The aim is to find, among 14 crystals that contain lithium, a crystal whose minimum direct gap is 0.8 eV to within 0.2 eV. Candidates are calculated one after another using PBEsol in VASP.

Previous calculations give the following formation energies for the candidates.

| candidate | formation energy (eV/atom) |
|---|---|
| LiHf2BiO6 (R3) | -2.787 |
| LiRePb2O6 (Fm-3m) | -1.536 |
| KLiSb2F12 (R-3m) | -2.560 |
| NaLiS2 (C2/m) | -0.872 |
| CaLiSnHO4 (P2_1) | -2.005 |
| LiBr (rock salt) | -1.675 |
| CsLiMoO4 (Cm) | -2.100 |
| Li6NCl3 (P-3m1) | -1.305 |
| Cs2LiGaCl6 (Fm-3m) | -1.686 |
| NaLi2F3 (Immm) | -2.845 |
| LiInSe2 (I4_1/amd) | -0.775 |
| Li6Br3N (Fm-3m) | -1.137 |
| Li4GeO4 (Cmcm) | -2.065 |
| KLiCu2Te2 (P-3m1) | -0.547 |

Earlier results for crystals that contain lithium show that those with a higher formation energy mostly have a smaller minimum direct gap. This relation guides the choice of the next candidate.

Li6Br3N is calculated first. Its minimum direct gap is 2.3 eV.

The result is too high, so a crystal with a higher formation energy is taken next: KLiCu2Te2, with a formation energy of -0.547 eV/atom. It gives 0.8 eV.

This crystal therefore meets the requirement, and the search concludes after two runs.